**Search over pressure for a chosen density of states near the Fermi level in CuSbI2Cl2 (P3m1)**

Search over the pressure for CuSbI2Cl2 (P3m1), target density of states near the Fermi level 0.586 states/eV per atom, tolerance 0.004 states/eV per atom. Method r2SCAN+D4, program VASP. Geometries come from an earlier relaxation with PBE+D3(BJ). Runs can be set up at 0, 1, 2 and 3 GPa. Intermediate settings are not possible.

The first calculation, at 0 GPa, yields 0.644 states/eV per atom. The starting setting was the end of the available range, and its value was too high. The search can move in one direction only. Next: 1 GPa, giving 0.619 states/eV per atom.

From a linear estimate through the last two points, the target lies at about 2.3 GPa. The nearest setting available is 2 GPa, which gives 0.588 states/eV per atom. That meets the target 0.586 states/eV per atom within tolerance. Search stopped after three runs.